In this example we want to find the pressure at which the volume per atom of B2AsN (P-4m2) comes to 9.28 Å³, within 0.02 Å³. We answer this with calculations using revTPSS in VASP 6.6.1. Only 0, 3, 6 and 9 GPa are available as settings for the runs, and any answer must be chosen from among them.

Our first calculation, at 3 GPa, yields 9.41 Å³.

Since the result so far is too high and since pressure lowers the volume per atom, the sensible next step is 6 GPa. Running it gives 9.28 Å³.

This is close enough to 9.28 Å³ to count as a match, so no further runs are needed. In total we made two runs.